### Finding the biaxial strain in the (100) plane that gives GaInCuAgSe4 (I-4) a chosen density

Our goal: tune the biaxial strain in the (100) plane until the density of GaInCuAgSe4 (I-4) comes to 5.620 g/cm³, to within 0.008 g/cm³. Each run is an r2SCAN calculation done in VASP 6.6.1. The settings we can run are 0, +1, +2 and +3 %, and those are the only ones available to us.

First we try 0 %. The result is 5.642 g/cm³. The result is too high. It helps to recall that stretching a crystal usually lowers its density. Following that, we try +2 %, which gives 5.569 g/cm³. A straight line through the two most recent points crosses the target at about +0.6 %. Running at the nearest setting, +1 %, gives 5.603 g/cm³. So the search ends without a setting that works. The results for 0 % and +1 % sit on either side of 5.620 g/cm³, and each is outside the tolerance. Of the two, +1 % comes closest, with 5.603 g/cm³. Drawing a straight line between them, we would reach the target at roughly +0.6 %.